Among 9 crystals that contain nitrogen, one with a shear modulus of 106.42 GPa within 4.00 GPa is sought. MACE-MPA-0 calculations in MACE 0.3.16 treat one candidate at a time.

Earlier calculations give the volume per atom of each candidate, listed below.

| candidate | volume per atom (Å³) |
|---|---|
| Zr3CN2 (I4/mmm) | 12.5 |
| Hf2Nb3C2N3 (Imm2) | 11.4 |
| ZrN (rock salt) | 12.2 |
| Nb2VCN2 (I4/mmm) | 10.6 |
| TiNb2N3 (Immm) | 10.5 |
| MgGeSbN (P3m1) | 21.2 |
| MgGeBiN (P3m1) | 22.6 |
| Co8CN (Fm-3m) | 10.1 |
| InBAsN (P3m1) | 15.6 |

Among crystals that contain nitrogen, a larger volume per atom has mostly gone with a lower shear modulus in earlier results. The choice of the next candidate relies on this, within crystals that contain nitrogen only.

Starting with Hf2Nb3C2N3, the calculated shear modulus is 78.14 GPa. Too low: the search moves to a smaller volume per atom, choosing Co8CN (10.1 Å³). The result is 106.04 GPa. With this result the crystal meets the target of 106.42 GPa, after two runs in all.